## Biaxial strain in the (001) plane as a control on the band gap of AuBr (P4_2/ncm)

The target is a band gap of 1.68 eV for AuBr (P4_2/ncm), within 0.02 eV. We calculate with r2SCAN+D3(BJ) in VASP 6.6.1 to locate the biaxial strain in the (001) plane that gives it. Runs are available at -2.4, -1.2, 0, +1.2 and +2.4 % and at no other setting.

A first calculation at +2.4 % gives 1.99 eV. The opening run at the edge of the range returns a value above the target. That leaves settings on one side only, and 0 % comes next, with a result of 1.87 eV. From the last two runs, a linear estimate puts the target at about -3.8 %. The run at -2.4 %, the nearest available setting, returns 1.69 eV. The result lies within the tolerance, which ends the search after three runs.